## Crystals that contain lead: selection by minimum direct gap

Search among 8 crystals that contain lead for a minimum direct gap of 1.8 eV (tolerance 0.1 eV). Each candidate run separately, LDA in VASP 6.6.1.

Earlier calculations give the following formation energy for the candidates.

```
candidate   structure  formation energy (eV/atom)
Cs2CdPbBr6       Pmm2                     −1.5030
SrZr2PbO6       Fm-3m                     −3.2200
ZrTi2Pb3O9       P4mm                     −2.7214
La2HfPbO6      P2_1/c                     −3.3199
NbAlPb2O6      P4/mmm                     −2.5285
Pb4Te3Se        P-43m                     −0.0897
ZrHf2Pb3O9     P4/mmm                     −2.8550
ZrSnPb2O6        P4mm                     −2.2903
```

Earlier results for crystals that contain lead show that a higher formation energy mostly goes with a smaller minimum direct gap. This guides the choice of candidates here. Start with ZrSnPb2O6: 2.6 eV. Above target. The next candidate, Cs2CdPbBr6, has a higher formation energy of −1.5030 eV/atom and returns 1.8 eV. This crystal fits. No further candidates checked.